## Tuning the density of Zr2N2O (P1) by strain along [001] under uniaxial stress

For Zr2N2O (P1), I need the strain along [001] under uniaxial stress that brings the density to 5.819 g/cm³, within 0.007 g/cm³. The runs use PBE in VASP. Runs are possible at -4.5, -3, -1.5 and 0 % only.

The first run, at 0 %, gives 5.776 g/cm³. I need to correct a value that is too low. Given that stretching a crystal usually lowers its density, the setting to try is -3 %. It yields 5.868 g/cm³. A straight line through the last two runs reaches the target at about -1.4 %. The nearest setting available is -1.5 %, which gives 5.821 g/cm³. That is within the tolerance, so I stop here.